Using LAK in VASP, I search for the biaxial strain in the (001) plane that gives TiFe2Sn (Heusler) a density of 8.32 g/cm³, with a tolerance of 0.01 g/cm³. The workflow only runs at a fixed set of settings, so I can choose among -1, -0.5, 0, +0.5 and +1 % and no other values.

The run at 0 % comes first and gives 8.27 g/cm³. At this point the result was too low. It is known that stretching a crystal usually lowers its density, so the next run used -0.5 % and gave 8.33 g/cm³. The value is within the tolerance, which completes the search in two runs.